The aim was to find the strain along [001] under uniaxial stress at which the uniaxial stress of Ca4ZnO5 (I4/mmm) reached 6.6 GPa, within 0.8 GPa. Each run was a rigid-ion Morse calculation in LAMMPS. No runs were possible at settings other than -3, -1.5, +1.5 and +3 %.

At +1.5 %, the first result was 3.4 GPa.

The value so far was too low. Since more stretching needs more tensile stress, the next run used +3 %, which gave 6.2 GPa. Since this lay within the tolerance, the search was complete.